Objective: the share of Si replaced by Cr at which WSi2 (I4/mmm) has a lattice parameter a of 3.170 Å, to within 0.002 Å. Method: MACE-MPA-0 as implemented in MACE. Calculations are available only at the following settings: 0, 5.56, 10 and 25 %.

At 5.56 %, the initial calculation yields 3.204 Å. Too high. To determine the trend, a second run is made at 10 %, yielding 3.198 Å.

From a straight line through the last two runs, the target lies at about 30.7 %. The run at 25 %, the closest available setting, gives 3.171 Å. As this is within tolerance of the target value, no further runs are needed.